Screening crystals that contain potassium for a chosen formation energy

The task: among 12 crystals that contain potassium, find one with a formation energy of -0.89 eV/atom, give or take 0.05 eV/atom. Each candidate is calculated separately with PBEsol, using VASP. We start from the volume per atom of the candidates, which earlier calculations provide:

\begin{tabular}{lrr}
\hline
candidate & structure & volume per atom (Å³) \\
\hline
KBa2Bi3O9 & P-3m1 & 15.9 \\
KNaTeO3 & P3 & 17.3 \\
K3Mo2Br10O & I4/mmm & 30.2 \\
K2HgSnTe2S2 & Fmm2 & 36.5 \\
KTcO4 & I4\_1/a & 16.8 \\
KInP2O7 & C2 & 16.1 \\
KLuIrO4 & I4mm & 12.7 \\
KAgGeO3 & C2/c & 15.2 \\
Cs3KAg4F12 & P422 & 16.8 \\
Cs2RbKS6 & Cm & 30.3 \\
CsKS3 & Cmc2\_1 & 29.5 \\
KHgAs & P6\_3/mmc & 29.5 \\
\hline
\end{tabular}

To choose the next candidate, we use a trend from earlier results for crystals that contain potassium: where the volume per atom is larger, the formation energy is mostly higher too.

1. First up is KAgGeO3, with a result of -1.34 eV/atom.
2. Since the result is too low, KTcO4 comes next. Its volume per atom of 16.8 Å³ is larger. The calculation gives -1.81 eV/atom.
3. This time the rule of thumb failed: KTcO4 took us further from the target. The volume per atom alone does not decide the outcome. Since the result is too low, CsKS3 comes next. Its volume per atom of 29.5 Å³ is larger. The calculation gives -0.85 eV/atom.

This crystal meets the target, and we have found it after three runs.